Using PBE in VASP 6.6.1, the mean nearest-neighbour distance of 13 crystals that contain iron is calculated one at a time until one comes to 2.103 Å, within 0.020 Å.

The table below gives the known mean atomic mass of each candidate.

```
candidate             mean atomic mass (u)
Hf3TaFe8 (P3m1)                       96.9
AlFe3B (Pm-3m)                        41.1
Sc2FeCoO6 (R3)                        30.1
La2MnFeO6 (P4/mmm)                    48.5
Fe5Co2Ni2Pd (P4/mmm)                  62.1
BaFe2SnO6 (P4/mmm)                    46.4
Zn4Fe3Cu (Im-3m)                      61.6
FeMo (P4/nmm)                         75.9
FeCoSi (P-3m1)                        47.6
MnFe6Co (Pmm2)                        56.1
RbFeNiAs2 (I-4m2)                     70.0
MnFe2Pt3 (P2/m)                      125.3
FeGe2 (P4/mmm)                        67.0
```

For crystals that contain iron, earlier results suggest that the mean atomic mass and the mean nearest-neighbour distance mostly rise together: a higher mean atomic mass tends to mean a larger mean nearest-neighbour distance. I chose the candidates with this in mind. I started with MnFe6Co, which gave 2.407 Å. That is too high, so the next candidate has a lower mean atomic mass: Sc2FeCoO6, with 30.1 u. It gave 1.964 Å. From the two latest results, a straight line suggests a mean atomic mass of roughly 38.3 u. Among the remaining candidates, AlFe3B is closest with 41.1 u. Its result was 2.066 Å. Drawing a straight line through the last two results, the target should lie near a mean atomic mass of 45.1 u. The closest remaining candidate is BaFe2SnO6 (46.4 u), which gave 2.091 Å. Since that is close enough to 2.103 Å, this crystal is the one the search was meant to find, and the search ends after four runs.